We sought the biaxial strain in the (0001) plane at which the minimum direct gap of Ag3AsSe3 (R3c) reaches 1.180 eV, within 0.010 eV, using r2SCAN+D4 calculations in the unnamed plane-wave code. The crystal structures had previously been relaxed with PBE. Runs are available at -3, -2, -1 and 0 % and at no other settings.

The first run, at 0 %, gives 1.479 eV. Since the first run was made at an extreme setting and the value obtained was too high, the remaining settings all lie on one side. Of these, -2 % is the next, and it gives 1.278 eV.

From the last two runs, a linear estimate puts the target at approximately -3.0 %. At -3 %, the closest available setting, the value is 1.181 eV. As this falls within the tolerance, the search stops, having taken three runs in total.